The task is to find, among 11 crystals that contain beryllium, a crystal with a formation energy of -2.3243 eV/atom, within 0.0800 eV/atom. The formation energy is computed for one candidate after another, using PBE in VASP.

We already know the mean nearest-neighbour distance for every candidate from earlier calculations. They are collected in the following table.

```
candidate           mean nearest-neighbour distance (Å)
LiBe2SiGe (P4/nmm)                               2.3761
ZnBe2Cd4HgSe8 (Cm)                               2.4427
BeCd2Hg2Te5 (R3m)                                2.7450
BePb4Se4S (I4mm)                                 2.6200
Mn2BeSeS2 (P3m1)                                 2.2889
BeAu4O6 (R-3m)                                   1.9871
BeHgS2 (P4/mmm)                                  2.5752
ZnBe3O4 (Amm2)                                   1.6692
Zn2Be2SeS3 (P3m1)                                2.2081
Be3CuO4 (Amm2)                                   1.6695
Zn4BeSe5 (I-4m2)                                 2.4215
```

Earlier results give us a guide for crystals that contain beryllium. The mean nearest-neighbour distance and the formation energy mostly rise together in them. So a larger mean nearest-neighbour distance points to a higher formation energy.

First we take Zn2Be2SeS3. Its formation energy is -0.8120 eV/atom.

We are above the target. We therefore move to a smaller mean nearest-neighbour distance. The candidate Be3CuO4 has 1.6695 Å and gives -2.0542 eV/atom.

Too high. Next comes ZnBe3O4, with a smaller mean nearest-neighbour distance of 1.6692 Å. It yields -2.3069 eV/atom.

This lies within the tolerance. The search therefore stops at this crystal.